The question addressed here is what pressure gives NaSn2As2 (R-3m) a volume per atom of 26.3 Å³, to within 0.1 Å³. Each step is a calculation with PBE, carried out in CP2K 2026.2. The available settings are limited to 0, 1, 2 and 3 GPa.

Run 1 is at 0 GPa and gives 27.1 Å³. The current value is too high, and pressure lowers the volume per atom. The search therefore continued with 2 GPa, which produced 25.6 Å³. A straight line through the last two runs reaches the target at about 1.1 GPa. The nearest available setting is 1 GPa, which gives 26.3 Å³. This is within the tolerance of the target, so the search ends here.

For reference, the runs are summarised below in the order in which they were performed.

\begin{tabular}{lr}
\hline
pressure (GPa) & volume per atom (Å³) \\
\hline
0 & 27.1 \\
2 & 25.6 \\
1 & 26.3 \\
\hline
\end{tabular}